## Target formation energy: candidates from crystals that contain cadmium

The question is which of 10 crystals that contain cadmium has a formation energy of −0.7102 eV/atom, to within 0.0800 eV/atom. The formation energy is calculated for one candidate at a time with LDA in SIESTA 5.4.2. The table below gives the mean nearest-neighbour distance of every candidate, taken from earlier calculations.

<table>
<tr><th>candidate</th><th>mean nearest-neighbour distance (Å)</th></tr>
<tr><td>CdAg2GeTe4 (I-42m)</td><td>2.6793</td></tr>
<tr><td>CdPb3S4 (R-3m)</td><td>2.8476</td></tr>
<tr><td>Cd2SeS (R3m)</td><td>2.5274</td></tr>
<tr><td>Cd2SiGeO6 (R3)</td><td>1.8862</td></tr>
<tr><td>Cd2HgF6 (P-3m1)</td><td>2.2956</td></tr>
<tr><td>CdSn5O6 (Cm)</td><td>2.1907</td></tr>
<tr><td>Li2CdAg3 (P-3m1)</td><td>2.6445</td></tr>
<tr><td>CdSnO2 (I4mm)</td><td>2.1652</td></tr>
<tr><td>Zn4CdSe2S3 (R3m)</td><td>2.3566</td></tr>
<tr><td>ScCd4 (I4/m)</td><td>2.9050</td></tr>
</table>

Among crystals that contain cadmium, a larger mean nearest-neighbour distance has mostly gone with a higher formation energy in earlier results. The search uses this as a guide.

Starting with CdAg2GeTe4: −0.0060 eV/atom. As the result is above the target, the next candidate should have a smaller mean nearest-neighbour distance. Zn4CdSe2S3, at 2.3566 Å, comes out at −0.7011 eV/atom. This is the crystal we were looking for, so the search stops here.